# The pressure needed for a given volume per atom of TaAlCu (Amm2)

For TaAlCu (Amm2), the question is which pressure gives a volume per atom of 14.97 Å³, with a tolerance of 0.03 Å³. The runs use EAM in LAMMPS. Calculations are available only at 0, 2, 4 and 6 GPa.

A first run at 0 GPa yields 15.20 Å³.

So far the value is too high. It is known that pressure lowers the volume per atom, and this points to 2 GPa as the next setting. The calculation there gives 14.96 Å³.

The target is reached within the tolerance, and the search finishes here.